Using PBE in VASP, I look for the biaxial strain in the (0001) plane at which the mean nearest-neighbour distance of V3IrO6 (R3m) equals 1.777 Å, within 0.002 Å. Keep in mind that the calculations cover just -3, -1.5, 0, +1.5 and +3 %. Values in between were not computed.

My first run, at -3 %, gives 1.744 Å. The current result is too low. I use the fact that stretching a crystal usually moves its atoms apart to choose the side, and run 0 %. The result is 1.763 Å. The direction is right but the step was not large enough. I continue to +3 % and obtain 1.789 Å. Drawing a straight line through the last two results, I expect the target near +1.6 %. I run the closest available setting, +1.5 %, and get 1.776 Å. Close enough: the search finishes here, after four runs in total.